Search over 13 crystals that contain zirconium. Target formation energy: -3.11 eV/atom within 0.10 eV/atom. Each candidate is a separate PBEsol calculation in VASP 6.6.1. Table of mean nearest-neighbour distances, one per candidate, from earlier calculations:

\begin{tabular}{lr}
\hline
candidate & mean nearest-neighbour distance (Å) \\
\hline
ZrRu2Pb3O9 (Cmmm) & 2.117 \\
MgZrRuSn (F-43m) & 2.869 \\
Zr3HfSe8 (R-3m) & 2.666 \\
ZrHfSi2O8 (Cm) & 1.779 \\
Sr2ZrHfO6 (P4/mcc) & 2.174 \\
MgZrGaRu (F-43m) & 2.784 \\
Zr4VC5 (R-3m) & 2.271 \\
ZrHf3Sn4S16 (P2/m) & 2.541 \\
ZrNb3O8 (P2/m) & 2.023 \\
Zr2SiN4 (Imma) & 2.000 \\
ZrSi2O (Cmmm) & 2.240 \\
ZrHfC2 (Fd-3m) & 2.314 \\
YZr2InN4 (Cmmm) & 2.302 \\
\hline
\end{tabular}

Known trend for crystals that contain zirconium: mean nearest-neighbour distance and formation energy mostly rise together. The choice of candidates follows this.

1. First: YZr2InN4. Result: -1.32 eV/atom.
2. The value is too high, so the search moves to a smaller mean nearest-neighbour distance. ZrHfSi2O8 has 1.779 Å, and its result is -3.10 eV/atom.

This is the crystal the search was for. The search ends.